Which crystal, of 8 crystals that contain mercury, reaches an effective electron mass of 0.051 mₑ, within 0.007 mₑ? Candidates are calculated singly with PBEsol in Quantum ESPRESSO.

Each candidate's band gap is already known from earlier calculations, as listed below.

| candidate | band gap (eV) |
|---|---|
| Ba2Ga2HgO6 (R-3m) | 0.621 |
| Mg2ZnHgTe3S (Pmm2) | 0.527 |
| Zn2HgS3 (P3m1) | 0.624 |
| Zn2HgSe2S (Imm2) | 0.354 |
| CaHgAsI (Pmm2) | 1.137 |
| MgHgW2O8 (P2) | 2.345 |
| K4HgAsP (R3m) | 0.849 |
| Be2HgS3 (P3m1) | 1.069 |

Earlier results for crystals that contain mercury suggest that a larger band gap usually comes with a larger effective electron mass. The search uses this.

First: Mg2ZnHgTe3S. Result: 0.105 mₑ. Above the target. Zn2HgSe2S has a smaller band gap, 0.354 eV, and gives 0.050 mₑ. This crystal meets the target of 0.051 mₑ, and the search ends after two runs.